A band gap of 3.16 eV, within 0.10 eV, is the target. The 9 candidates are crystals of space group C2, and each is calculated individually with PBEsol in VASP 6.6.1. The formation energy of each candidate is known from earlier calculations. The following table lists these values.

| candidate | formation energy (eV/atom) |
|---|---|
| HfSi2O6 | −3.03 |
| Al2B3N5 | −1.20 |
| Ti2SnO6 | −2.47 |
| AlGa3Ag4S8 | −0.58 |
| Cu4SiCS6 | −0.14 |
| AlGa3Ag4Te8 | −0.24 |
| CaZrTa2O8 | −3.16 |
| AlGa3Ag4Se8 | −0.45 |
| Fe5NiC2 | 0.03 |

Earlier results for crystals of space group C2 point to a relation between formation energy and band gap. A higher formation energy mostly comes with a smaller band gap. The search is guided by this relation.

The first candidate, Cu4SiCS6, gives 0.71 eV. Being below the target, this calls for a candidate with a lower formation energy. Al2B3N5, at −1.20 eV/atom, gives 3.16 eV. The target was 3.16 eV, and this result lies within the tolerance. This crystal is therefore the one that was sought.